At which biaxial strain in the (001) plane does NiPd2PtSi4 (Pm) have a volume per atom of 14.375 Å³, within 0.010 Å³? To find out, we run SevenNet-l3i5 calculations in SevenNet 0.13.0 at several settings. Here the available settings are -1.5, -0.75, 0, +0.75 and +1.5 %, and results exist for no others.

Starting at +0.75 %, the result is 14.567 Å³.

As the value we have is too high, we use the fact that stretching a crystal usually gives it more volume to decide where to go next. This points to 0 %, for which the calculation gives 14.492 Å³.

Drawing a straight line through the last two results, we expect the target near −1.17 %. We therefore run at −1.5 %, the closest available setting, and obtain 14.345 Å³.

The target now lies between the results at −1.5 % and 0 %, so the next run is at −0.75 %, between the two. It gives 14.418 Å³.

Since no further setting lies between −1.5 % and −0.75 %, and neither of their results is within the tolerance of the target, no setting satisfies the condition. The closest is −1.5 %, which gives 14.345 Å³. Linear interpolation between the two results suggests that 14.375 Å³ would be met at about −1.19 %.

Each run mentioned above appears once in the table that follows, in the order it was done.

| strain (%) | volume per atom (Å³) |
|---|---|
| 0.75 | 14.567 |
| 0 | 14.492 |
| −1.5 | 14.345 |
| −0.75 | 14.418 |